Matching a wanted density of states near the Fermi level in Ti (P6/mmm) by changing the thickness of a film with (0001) faces

The task is to find the thickness of a film with (0001) faces at which Ti (P6/mmm) has a density of states near the Fermi level of 1.077 states/eV per atom, within 0.050 states/eV per atom. I use PBE calculations in FLEUR MaX-R8.1 for it. I relaxed the crystal structures beforehand with PBEsol, a different method from the one behind these values. Keep in mind that the setup allows 3.7, 6.5, 9.3 and 12.1 Å and nothing else.

I start at 6.5 Å and get 1.269 states/eV per atom. That is too high, and one run does not tell me which way to go, so I make a second run at 12.1 Å. It gives 0.948 states/eV per atom.

Since the runs at 6.5 Å and 12.1 Å bracket the target, I run 9.3 Å in between and get 1.062 states/eV per atom. That result is close enough to 1.077 states/eV per atom, and the search ends after three runs.